The maximum gap near the Fermi level of gold-doped crystals: a targeted screening

Among 10 gold-doped crystals, we seek one whose maximum gap near the Fermi level equals 0.75 eV within 0.03 eV, evaluating the candidates one after another with r2SCAN in the unnamed code. The distance to the site's neighbours of each candidate is known from earlier calculations and is listed in the following table.

| candidate | crystal structure | defect | mean distance to neighbours (Å) |
|---|---|---|---|
| CdS | wurtzite | Au-doped, cell of 36 atoms | 2.4902 |
| ZnCu2SiSe4 | I-4 | Au-doped, cell of 32 atoms | 2.5542 |
| Zr3Ni3Sb4 | I-43d | Au-doped, cell of 40 atoms | 2.8021 |
| ZnCd3Te2S2 | Cmm2 | Au-doped, cell of 32 atoms | 2.6307 |
| MgRh2O4 | spinel | Au-doped, cell of 56 atoms | 2.1974 |
| HgZnTe2 | R3m | Au-doped, cell of 28 atoms | 2.7370 |
| MgIn4HgS8 | F-43m | Au-doped, cell of 56 atoms | 2.4731 |
| LiNbO3 | R3c | Au-doped, cell of 40 atoms | 2.5513 |
| GeSn4Te5 | I4 | Au-doped, cell of 40 atoms | 2.9795 |
| Ge2SnTe2Se | Cm | Au-doped, cell of 24 atoms | 3.0409 |

Previous results for gold-doped crystals suggest that their maximum gap near the Fermi level mostly falls as the distance to the site's neighbours rises, being smaller where the distance to the site's neighbours is larger. This relation guided which candidates were tried.

1. Starting with Au-doped ZnCu2SiSe4, the calculated maximum gap near the Fermi level is 0.94 eV.
2. The value exceeds the target, so the next candidate has a larger distance to the site's neighbours. This is Au-doped ZnCd3Te2S2, with 2.6307 Å, and it gives 0.82 eV.
3. From the last two results, a linear estimate suggests a distance to the site's neighbours of about 2.6753 Å. Among the remaining crystals, Au-doped HgZnTe2 (2.7370 Å) lies nearest and gives 0.29 eV.

After three runs, no untried candidate remains with a distance to the site's neighbours between 2.6307 Å and 2.7370 Å, which is the interval where the results and the guiding rule place the wanted crystal. Of the crystals computed, Au-doped ZnCd3Te2S2 came closest, with 0.82 eV.